The question here is which pressure sets the mean nearest-neighbour distance of AlInO3 (P6_3/mmc) to 1.931 Å, within 0.001 Å, and we answer it with PBEsol calculations in VASP. Calculations are possible at 0, 1.5, 3 and 4.5 GPa and at no intermediate or further settings.

The first run, at 0 GPa, gives 1.940 Å.

So far the result is too high, and pressure usually brings the atoms closer together. The search therefore continues with 3 GPa and obtains 1.931 Å. At 3 GPa we reach 1.931 Å, close enough to 1.931 Å, so the search stops after two runs.